We now seek, among 8 lithium vacancies in crystals that contain antimony, a crystal with a defect formation energy of 0.92 eV, allowing 0.20 eV. The defect formation energy is obtained with PBEsol in VASP 6.6.1 for one candidate after another. The following table gives, for each candidate, the maximum shift of a host atom obtained in earlier calculations.

| candidate | crystal structure | defect | max. shift of a host atom (Å) |
|---|---|---|---|
| Li5SbO5 | C2/m | Li vacancy (site 1 of 3), cell of 43 atoms | 0.259 |
| Li7SbO6 | R3 | Li vacancy (site 3 of 3), cell of 27 atoms | 0.344 |
| Li2NbSbO6 | R-3 | Li vacancy, cell of 39 atoms | 0.103 |
| Li3Sb | P6_3/mmc | Li vacancy (9-fold site), +2.4% biaxial strain in the (0001) plane, cell of 23 atoms | 0.146 |
| Li6SbAsO8 | P2 | Li vacancy (site 3 of 6), cell of 31 atoms | 0.085 |
| Li6BiSb | R-3m | Li vacancy (next to 1 Bi, 10 Li and 3 Sb), −0.5% biaxial strain in the (0001) plane, cell of 31 atoms | 0.906 |
| Li2TaSbO6 | R3 | Li vacancy (site 1 of 2), cell of 39 atoms | 0.093 |
| CaLiSb | P4/nmm | Li vacancy, +1% biaxial strain in the (001) plane, cell of 23 atoms | 0.159 |

The choice is guided by what earlier results show for lithium vacancies in crystals that contain antimony: a larger maximum shift of a host atom usually comes with a lower defect formation energy.

1. The search starts with the Li vacancy in Li2NbSbO6. Its defect formation energy is 5.13 eV.
2. The result lies above the target. We therefore turn to a crystal with a larger maximum shift of a host atom, namely the Li vacancy in Li6BiSb (0.906 Å), and obtain 1.04 eV.

Its result lies within the tolerance of the target, so this is the crystal sought, found after two runs.